The target is a volume per atom of 16.39 Å³ for Ba3SrZr2O8 (Amm2), with a tolerance of 0.02 Å³. The setting to be varied is the strain along [001] under uniaxial stress. All runs use PBEsol in VASP. Runs are possible at -1.5, 0, +1.5 and +3 %, and at no other setting.

The search starts at +3 %, which gives 16.52 Å³. So far the result is too high. It is known that stretching a crystal usually gives it more volume. The search therefore moves to 0 %. The value there is 16.26 Å³. The last two runs define a straight line. It meets the target at roughly +1.5 %. The closest setting available is +1.5 %, with a result of 16.38 Å³. The result is close enough to 16.39 Å³. The search is complete after three runs.